**Among crystals of two elements: a crystal with a target mean nearest-neighbour distance**

Here, 10 crystals of two elements are candidates. One of them should have a mean nearest-neighbour distance of 2.57 Å, within 0.02 Å. The candidates are calculated one by one with SCAN, using VASP.

For each candidate, the mean atomic mass is known in advance. The values are as follows.

```
candidate,structure,mean atomic mass (u)
MnRh,CsCl type,78.9
GeSn,wurtzite,95.7
AgW,Cmmm,145.9
TiGe,rock salt,60.2
GaPb,CsCl type,138.5
LaSb,rock salt,130.3
CdCu5,P6/mmm,71.7
NbW,Cmme,138.4
MgTe,wurtzite,76.0
HfSi2,I4/mmm,78.2
```

The choice is guided by earlier results for crystals of two elements. In these, a higher mean atomic mass mostly went with a larger mean nearest-neighbour distance.

First, NbW is calculated. The result is 2.72 Å. This is too high. So a crystal with a lower mean atomic mass is taken next: LaSb, with 130.3 u. It gives 3.27 Å. Against the rule of thumb, LaSb led away from the target. Clearly, the mean atomic mass does not decide everything. Further candidates are tried. We need a lower value and turn to TiGe, with a lower mean atomic mass of 60.2 u. It returns 2.57 Å. This crystal meets the requirement. The search is finished after three runs.